Search over pressure for Si (diamond). Target density: 2.399 g/cm³ within 0.007 g/cm³. Each run is a PBE calculation in CP2K 2026.2. Calculations can be done for 0, 1.5, 3, 4.5 and 6 GPa and for no other settings.

The search starts at 0 GPa, which gives 2.288 g/cm³. Pressure raises the density. The value so far is too low. So 3 GPa is tried next. It gives 2.361 g/cm³. By a straight line through the last two results, the target lies near 4.6 GPa. 4.5 GPa is the closest setting available. It yields 2.395 g/cm³. This is within the tolerance. The search ends here.